For AlBN2 (P-4m2) I look for the biaxial strain in the (001) plane that brings the minimum direct gap to 3.24 eV within 0.02 eV. The runs are LDA calculations done in VASP 6.6.1. For this question I am restricted to runs at -3.6, -2.4, -1.2 and 0 %.

I start at -3.6 % and obtain 3.29 eV. I began at an extreme setting, and the value came out too high. That leaves the settings on a single side, and of these I take -1.2 % next. The result is 3.07 eV.

With the target enclosed by the runs at -3.6 % and -1.2 %, I take -2.4 % from the interval between them and obtain 3.17 eV. No available setting meets the target. The neighbouring settings -3.6 % and -2.4 % give results on either side of 3.24 eV, and neither is close enough. I report -3.6 % as the closest, with 3.29 eV, and estimate by linear interpolation that the target would be reached at about -3.1 %.